Identification of a crystal with a prescribed minimum direct gap among crystals of space group P2/m that contain bromine

Calculations with PBE+D3(BJ) in GPAW 26.7.0 are used to find, among 8 crystals of space group P2/m that contain bromine, a crystal whose minimum direct gap equals 0.86 eV to within 0.10 eV. Only one candidate is calculated at a time.

Known values of the mean atomic mass are collected for every candidate in the table below.

```json
[
  {"candidate": "MgZnBr4", "mean atomic mass (u)": 68.2},
  {"candidate": "ScAgBr4", "mean atomic mass (u)": 78.7},
  {"candidate": "CuBiI2Br2", "mean atomic mass (u)": 114.4},
  {"candidate": "InAgI2Br2", "mean atomic mass (u)": 106.0},
  {"candidate": "LiInI2Br2", "mean atomic mass (u)": 89.2},
  {"candidate": "GaCuBr4", "mean atomic mass (u)": 75.5},
  {"candidate": "CaCdBr4", "mean atomic mass (u)": 78.7},
  {"candidate": "AgSbBr4", "mean atomic mass (u)": 91.5}
]
```

Earlier results for crystals of space group P2/m that contain bromine show that those with a higher mean atomic mass mostly have a smaller minimum direct gap. This was used to guide the choice of candidates.

The search is started with CaCdBr4, which gives 3.03 eV. A crystal with a higher mean atomic mass is required because the result lies above the target. CuBiI2Br2, with a mean atomic mass of 114.4 u, is calculated next and gives 0.34 eV. Based on a straight line through the last two values, the target lies at a mean atomic mass of approximately 107.5 u. The closest candidate not yet calculated is InAgI2Br2, at 106.0 u, and its result is 0.88 eV. As this value lies within the tolerance of the target, the search among the crystals was concluded with this candidate.